## Finding the pressure that gives Mg2IBr3 (P3m1) a chosen mean nearest-neighbour distance

Using vdW-DF-cx in SIESTA 5.4.2, we look for the pressure that brings the mean nearest-neighbour distance of Mg2IBr3 (P3m1) to 2.738 Å, within 0.002 Å. Keep in mind that the settings are fixed in advance. Only 0, 1, 2 and 3 GPa can be used.

A first calculation at 0 GPa yields 2.758 Å. At this point the value is too high. It is known that pressure usually brings the atoms closer together, so the search moves to 1 GPa. The result there is 2.739 Å. Since this is close enough to 2.738 Å, the search is complete.